**Searching among films with (10-10) faces for a chosen electron affinity**

We look for a crystal with an electron affinity of 2.99 eV, within 0.06 eV, among 9 films with (10-10) faces. Each candidate is calculated separately with PBE+D3(BJ), using VASP. All crystals were first relaxed with PBE, and the calculations were then performed on the relaxed structures. Earlier calculations provide the band gap for every candidate. These values are collected in the following table.

```
candidate       crystal structure             film  band gap (eV)
GaP(10-10)               wurtzite           16.8 Å          1.405
Si5SnC6(10-10)               P31m           14.3 Å          1.739
AlN(10-10)               P6_3/mmc            8.6 Å          1.768
GaN(10-10)               wurtzite            8.4 Å          1.482
MgZnO2(10-10)                R-3m            4.4 Å          0.871
ZnO(10-10)               wurtzite           11.4 Å          0.903
CdS(10-10)               wurtzite           14.6 Å          1.357
AlAs(10-10)              wurtzite           10.5 Å          1.569
SiC(10-10)               wurtzite  5.4 Å, H-capped          3.446
```

The search is guided by a trend seen in earlier results for films with (10-10) faces, where a larger band gap mostly comes with a smaller electron affinity. The first calculation, for ZnO(10-10), yields an electron affinity of 4.91 eV. Since the last result is too high, AlN(10-10) is chosen next for its larger band gap of 1.768 eV. The calculation gives 3.02 eV. Its result matches the target of 2.99 eV within the tolerance, so the search stops after two runs with this crystal.